### Finding the pressure at which TiCu (WC type) reaches a target lattice parameter c

We look for the pressure that brings the lattice parameter c of TiCu (WC type) to 4.4447 Å (tolerance 0.0040 Å), using PBEsol in Quantum ESPRESSO 7.5. Runs are possible only at 0, 2.5, 5, 7.5 and 10 GPa.

We start at 0 GPa and get 4.5197 Å. The value so far is too high. Since pressure usually shortens the lattice parameters, the next run uses 5 GPa. It gives 4.4816 Å. The last two runs, joined by a straight line, point to about 9.8 GPa. The next run, at 10 GPa, the nearest available setting, gives 4.4458 Å. This lies within the tolerance, so the search ends after three runs.

The table below lists all runs in the order in which they were made.

```
pressure (GPa)   c (Å)
0               4.5197
5               4.4816
10              4.4458
```